**A wanted transverse speed of sound among crystals that contain aluminium**

Here 13 crystals that contain aluminium are searched for a transverse speed of sound of 4.414 km/s, within 0.090 km/s. SevenNet-0 runs in SevenNet take them one after another.

Already at hand is the mean atomic mass of every candidate:

```
candidate       structure  mean atomic mass (u)
Al4NiAgRu2           R-3m                 59.58
AlCuPd2              Pmma                 75.84
AlRu2Si            P4/mmm                 64.30
Al3BiO6                R3                 38.59
TiAl12               Im-3                 28.59
AlGaCoRu             P4mm                 64.18
AlGa2F9             P-3m1                 28.12
AlGa2Ag3Se6            C2                 80.32
Sc2AlGa3In2O12         R3                 37.38
Al2Ga2SiO8             Cm                 26.88
Al4As3P                Cm                 45.46
YSc2AlInN5           C2/m                 39.07
TaAl12               Im-3                 38.83
```

In earlier results on crystals that contain aluminium, mean atomic masses and transverse speeds of sound mostly move in opposite directions: a higher mean atomic mass, a lower transverse speed of sound. That guides the choice. Starting with AlGa2Ag3Se6 gives 1.604 km/s. Below target, so Al2Ga2SiO8 is chosen for its lower mean atomic mass of 26.88 u. It yields 4.421 km/s. With this result, the crystal sought is identified.